## Tuning the Young's modulus of Ta2Ni (I4/mcm) by means of the share of Ni replaced by Pt

The aim here is to find the share of Ni replaced by Pt at which Ta2Ni (I4/mcm) has a Young's modulus of 251.9 GPa, within 3.0 GPa, using PET-OMat-S calculations in UPET 0.3.1. No intermediate settings are available, as runs are limited to 0, 25, 50, 75 and 100 %.

Starting at 25 % gives a value of 215.0 GPa. The value is below the target. With only one point, the direction is not yet known, so the next run is at 50 %, giving 232.1 GPa. A straight line through the last two runs reaches the target at about 79 %. The nearest available setting is 75 %, which gives 242.5 GPa. The last two runs, joined by a straight line, point to about 98 %. Running at the nearest available setting, 100 %, gives 252.7 GPa. As this falls within the tolerance, the search is complete after four runs.